The task is to determine the biaxial strain in the (0001) plane that brings the band gap of ZnSnO3 (R-3) to 3.11 eV, allowing a deviation of 0.01 eV. Each run is an HSE06@PBE calculation in GPAW. Structural relaxation was carried out separately, with PBEsol, prior to these calculations. Consider only 0, +0.5, +1 and +1.5 %, since runs at any other setting are not possible here.

A first calculation at 0 % gives 3.24 eV. The first value is too high, and it was obtained at an end of the range. Only one direction is left. Setting +0.5 % gives 3.18 eV.

A straight line through the last two runs reaches the target at about +1.08 %. The nearest available setting is +1 %, which gives 3.11 eV. This meets the target of 3.11 eV within the tolerance. The search ends after three runs.

The following table lists each run in turn, from first to last.

```
strain (%),band gap (eV)
0,3.24
0.5,3.18
1,3.11
```